Among 11 crystals of space group P-43m, we look for one with a density of 2.792 g/cm³, to within 0.100 g/cm³. Each candidate is calculated in turn, with PBEsol+D3(BJ) in SIESTA 5.4.2.

For each candidate we already know the mean atomic mass, shown in the table below.

\begin{tabular}{lr}
\hline
candidate & mean atomic mass (u) \\
\hline
Zn4Te3Se & 90.4 \\
Au4SO & 139.3 \\
Cs4SeS4 & 82.1 \\
Li4SO & 12.6 \\
Na5Li3O4 & 16.6 \\
GaAl3As4 & 56.3 \\
Ga3AlAs4 & 67.0 \\
AlGa3P4 & 45.0 \\
Mg3ZnO4 & 25.3 \\
MgZn3O4 & 35.6 \\
Na7LiO4 & 19.3 \\
\hline
\end{tabular}

Earlier results give a guide for crystals of space group P-43m: when the mean atomic mass is higher, the density is mostly higher as well. Starting with MgZn3O4, we get 5.071 g/cm³. Above the target, so we choose Na5Li3O4, whose mean atomic mass of 16.6 u is lower, and obtain 2.380 g/cm³. Going by a straight line through the last two points, a mean atomic mass of about 19.5 u should hit the target. The nearest candidate left is Na7LiO4 (19.3 u), giving 2.496 g/cm³. Since the result is below the target, we pick Mg3ZnO4, with a higher mean atomic mass of 25.3 u. Result: 3.535 g/cm³. Let's close this search. Our rule and the runs so far tell us the right crystal should sit between 19.3 u and 25.3 u in mean atomic mass. There is no remaining candidate in that interval. Of everything we computed, Na7LiO4 came closest, with 2.496 g/cm³.